Search over pressure for a chosen bulk modulus of BeSe (zinc blende)

Using LDA in VASP 6.6.1, I search for the pressure that gives BeSe (zinc blende) a bulk modulus of 98.33 GPa, with a tolerance of 2.00 GPa. In this workflow I am limited to the settings 0, 4, 8 and 12 GPa.

The run at 0 GPa comes first and gives 83.67 GPa. Because the first run, at the end of the range, gave a value that was too low, I could only move in one direction. I chose 4 GPa and obtained 98.96 GPa. The search is complete after two runs, as the result falls within the tolerance.